Target density of MoS2 (P6_3/mmc): scan over biaxial strain in the (0001) plane

The question was at which biaxial strain in the (0001) plane the density of MoS2 (P6_3/mmc) would come to 5.087 g/cm³, with a tolerance of 0.020 g/cm³. Calculations with SevenNet-0+D3(BJ) in SevenNet were used to answer it. Runs could be carried out only at -1.5, 0, +1.5 and +3 %.

We started at 0 %, which gave 5.207 g/cm³.
The next setting followed from physics: stretching a crystal usually lowers its density. As the value was too high, we ran +3 %, which gave 4.956 g/cm³.
Drawing a straight line through the last two results gave about +1.4 % for the target. The run at +1.5 %, the nearest possible setting, gave 5.082 g/cm³.
The value fell within the tolerance around the target of 5.087 g/cm³, which ended the search.